## Searching over the biaxial strain in the (001) plane for a wanted minimum direct gap in SnPbO3 (I4/mcm)

The aim is to find the biaxial strain in the (001) plane at which SnPbO3 (I4/mcm) has a minimum direct gap of 3.515 eV, to within 0.030 eV. The runs use HSE06 in VASP. Only a fixed set of settings can be run here: -1.5, -0.75, 0, +0.75 and +1.5 %.

The first run, at 0 %, gives 3.670 eV.

The value is above the target. To see which way the setting acts, we try +0.75 % and get 3.531 eV.

That matches 3.515 eV within the tolerance, so no more runs are needed.